### Screening crystals that contain sulfur for a target band gap

The aim is to find, among 14 crystals that contain sulfur, one with a band gap of 2.421 eV within 0.100 eV. Candidates are calculated one by one using WC in GPAW. The crystal structures were relaxed beforehand with r2SCAN.

The mean atomic mass of each candidate is already known and is listed below.

```
candidate           structure  mean atomic mass (u)
Cd3TeS2                Cmc2_1                    88
Al2CdS4                spinel                    42
Mg3Se2S                Cmc2_1                    44
BaTiS3       cubic perovskite                    56
Hg2SeS                     Cm                   128
MgHg2S3                  P3m1                    87
TiSnS4                   Imma                    49
Cd3HgSe2S2               P3m1                    95
Al2Se2S                  Imm2                    49
YTlS2                    R-3m                    89
KCSN                     Pbcm                    24
CdS                    P6_3mc                    72
Ga4Te2SeS3                 Cm                    71
AlGaCdTe2S2                C2                    75
```

In earlier results for crystals that contain sulfur, crystals whose mean atomic mass is higher mostly have a band gap that is smaller. This trend steers the search.

First, MgHg2S3 is calculated, giving 0.237 eV. The result lies below the target. We therefore move to a lower mean atomic mass and try Al2CdS4 (42 u), which gives 2.441 eV. That matches the target within the tolerance, and the search stops.